Search over 13 crystals that contain gallium. Target mean nearest-neighbour distance: 2.129 Å within 0.020 Å. Each candidate is a separate MACE-MPA-0 calculation in MACE.

Each candidate's mean atomic mass is known in advance:

| candidate | structure | mean atomic mass (u) |
|---|---|---|
| AlGa5As4P2 | R3 | 61.44 |
| ScGaInN3 | Cm | 45.25 |
| Ga2AsN | P3m1 | 57.09 |
| Ga6SbAs3PN | Cm | 67.49 |
| NaGaO2 | Pna2_1 | 31.18 |
| Ga4PN3 | Pm-3m | 43.99 |
| Ga3InBi4 | Cm | 144.99 |
| Sc2AlGaCd2O8 | Pm | 38.53 |
| GaIn2W2C | Amm2 | 113.18 |
| Ga4CO4 | Cmc2_1 | 39.43 |
| Y3GaN4 | R-3m | 49.06 |
| ScGa2N3 | Cm | 37.74 |
| Al3GaInAs2P3 | Pm | 50.83 |

Among crystals that contain gallium, a higher mean atomic mass mostly goes with a larger mean nearest-neighbour distance. This is known from earlier results. The search uses it to pick candidates.

1. First: Ga3InBi4. Result: 2.787 Å.
2. That is too high. Next comes a crystal with a lower mean atomic mass: Ga2AsN, at 57.09 u. It gives 2.118 Å.

The target was 2.129 Å. This crystal meets it. No further candidates are needed.